We want to know at which biaxial strain in the (001) plane the minimum direct gap of ScAl2InN4 (I-4) reaches 3.344 eV, within 0.008 eV. We answer this with LAK calculations in VASP. The structures were not relaxed with the method used for these calculations. They come from an earlier relaxation with PBE. Runs are available at -1, 0, +1 and +2 % and at no other settings.

A first calculation at 0 % returns 3.477 eV. The value lies above the target. One point does not show the direction of change, so we try +1 % next and get 3.443 eV. Since the last step helped but did not go far enough, we move on in the same direction to +2 %. The result is 3.339 eV. This is within the tolerance, so the search is complete. By interpolation, the setting for exactly 3.344 eV lies at about +1.95 %.

The following table gathers the runs described above, kept in the order in which they were done.

| strain (%) | minimum direct gap (eV) |
|---|---|
| 0 | 3.477 |
| 1 | 3.443 |
| 2 | 3.339 |